Among 10 films with (010) faces that contain selenium, I looked for an ionisation energy of 2.808 eV to within 0.100 eV, calculating one candidate at a time with HSE06@PBE in GPAW. All structures were first relaxed with PBEsol, and the calculations start from those. Here is the band gap of each candidate, as found in earlier calculations.

```
candidate          crystal structure    film  band gap (eV)
Ag2Se(010)                      Cmcm  15.5 Å           1.62
Cd3TeSeS(010)                     Cm   4.3 Å           2.82
Pb6SeS5(010)                    C2/m  12.6 Å           1.44
Ge4TeSeS2(010)                    Cm   9.9 Å           1.11
NaLiY2Se4(010)                  C2/m   6.1 Å           2.30
ZnCd3Se4(010)                     Cm   6.3 Å           2.69
SnPb2TeSe2(010)                 Imm2   6.2 Å           1.23
Na3AlGeSe(010)                  Ima2  20.6 Å           0.95
ZnBe2CdTe3Se(010)                 Cm   8.2 Å           2.94
GePbSeS(010)                  Pmn2_1  11.5 Å           1.02
```

Earlier results for films with (010) faces that contain selenium show that those with a larger band gap mostly have a higher ionisation energy, and I used this to guide my choice. I began with SnPb2TeSe2(010) and got 4.322 eV. The value is too high, so the next candidate has a smaller band gap: GePbSeS(010), at 1.02 eV, giving 3.702 eV. The result is above the target, so I picked Na3AlGeSe(010), whose band gap is smaller at 0.95 eV. It gives 2.857 eV. This is the crystal I was looking for, and the search ends after three runs.